Goal: among 11 crystals that contain tungsten, one with a formation energy of -1.705 eV/atom, within 0.060 eV/atom. Candidates run one by one with PBE in CP2K. Mean nearest-neighbour distance for each candidate, from earlier calculations:

```
candidate,structure,mean nearest-neighbour distance (Å)
CrWB2,Amm2,2.0323
WSnO5,Pm,1.9063
TaW6Mo,P2/m,2.7418
WGe,WC type,2.5905
WMo3N2,C2/m,2.1201
TaWMo2,Heusler,2.7660
TiW2,I4/mmm,2.7210
TiTaW2,P4mm,2.7555
TaW2,I4/mmm,2.7636
W3Mo2Si10,Fmmm,2.6063
W2TeO9,Cmmm,1.9088
```

For crystals that contain tungsten, earlier results link a larger mean nearest-neighbour distance mostly to a higher formation energy, which guides the next choice. W3Mo2Si10 first: -0.360 eV/atom. This is too high, so a crystal with a smaller mean nearest-neighbour distance is taken next: WSnO5, whose mean nearest-neighbour distance is 1.9063 Å. It gives -1.716 eV/atom. It is within tolerance, so this is the crystal sought.